Calculations with r2SCAN in VASP were run for WMoO6 (single layer) to find the biaxial strain in its plane giving a band gap of 2.009 eV, within 0.030 eV. Before these calculations, the structures were relaxed with PBE. Calculations were possible only at 0, +1.5, +3 and +4.5 %, so the search was restricted to these settings.

We started at +4.5 %, which gave 2.409 eV.
The first result, obtained at the end of the available range, was too high. Only one direction was left to search, and +3 % was tried next. It gave 2.229 eV.
The last two runs, joined by a straight line, pointed to about +1.2 %. The next run was therefore made at +1.5 %, the nearest available setting, and gave 2.007 eV.
The value fell within the tolerance around the target of 2.009 eV, which ended the search.